Our target is a volume per atom of 27.6 Å³, within 0.4 Å³, among 10 crystals of three elements. Candidates are calculated one at a time with PBE in the unnamed code.

We start from the mean atomic mass, known in advance for all candidates:

```json
[
  {"candidate": "La3ScAs4 (Pm-3m)", "mean atomic mass (u)": 95.17},
  {"candidate": "AlGa5N6 (P4/mmm)", "mean atomic mass (u)": 38.30},
  {"candidate": "LaNbO (P4/nmm)", "mean atomic mass (u)": 82.61},
  {"candidate": "Ga4AsP3 (P-4m2)", "mean atomic mass (u)": 55.84},
  {"candidate": "BaY3Si (Pm-3m)", "mean atomic mass (u)": 86.43},
  {"candidate": "Sc3BN2 (P4/mmm)", "mean atomic mass (u)": 28.95},
  {"candidate": "PtSiGe3 (P3_121)", "mean atomic mass (u)": 88.21},
  {"candidate": "Sc2SiSe (R-3m)", "mean atomic mass (u)": 49.24},
  {"candidate": "TaSe2F (P4/mmm)", "mean atomic mass (u)": 89.47},
  {"candidate": "Al3Ga2P5 (I-4m2)", "mean atomic mass (u)": 37.53}
]
```

Earlier work on crystals of three elements shows that their mean atomic mass and volume per atom mostly rise together: a higher mean atomic mass tends to mean a larger volume per atom. This informs our choice. First in line is Sc3BN2. Its volume per atom is 16.7 Å³. This is too low, so we turn to a crystal with a higher mean atomic mass: Ga4AsP3, whose mean atomic mass is 55.84 u. It gives 21.5 Å³. Following a straight line through the previous two results, the target lies at a mean atomic mass of about 90.01 u. We therefore take TaSe2F, whose mean atomic mass of 89.47 u is closest among the rest, and obtain 25.6 Å³. Being below the target, this calls for a candidate with a higher mean atomic mass. La3ScAs4, at 95.17 u, gives 27.8 Å³. That result lies within the tolerance, which makes this crystal the one sought. The search took four runs in total.